Using GPAW with PBEsol, runs at several settings were made to find the biaxial strain in the (001) plane at which the volume per atom of Si2CN4 (Aea2) is 13.67 Å³, within 0.05 Å³. Only the settings -2.4, -1.2, 0, +1.2 and +2.4 % were available for the runs.

Starting at 0 %, the calculation returns 13.43 Å³. It is known that stretching a crystal usually gives it more volume. As the current value was too low, this pointed towards +1.2 %, and that run returned 13.67 Å³. This value is sufficiently close to the target, and so no further runs were needed.